Among 10 crystals of space group C2/m, one with a formation energy of -2.6642 eV/atom ± 0.0800 eV/atom is sought. Each candidate is calculated in turn, using PBEsol in VASP 6.6.1. Known mean atomic mass for all candidates:

| candidate | mean atomic mass (u) |
|---|---|
| W5S8 | 90.4 |
| Sr2TaAlS6 | 57.6 |
| Ta5VC6 | 85.6 |
| Li2Nb4O11 | 33.0 |
| LaLuO3 | 72.4 |
| V3IrO8 | 39.4 |
| Sr2CN2Cl2 | 40.9 |
| SrCaCo4As4 | 66.3 |
| Ta3W2C5 | 97.1 |
| ScGaCu2O4 | 38.2 |

Among crystals of space group C2/m, a higher mean atomic mass mostly goes with a higher formation energy, according to earlier results. The search uses this. Candidate 1, ScGaCu2O4: formation energy -1.8855 eV/atom. A candidate with a lower mean atomic mass should bring the value down. The next one is Li2Nb4O11, whose mean atomic mass is 33.0 u, and it gives -2.6319 eV/atom. With a target of -2.6642 eV/atom, this crystal meets the criterion, and no further crystals are needed.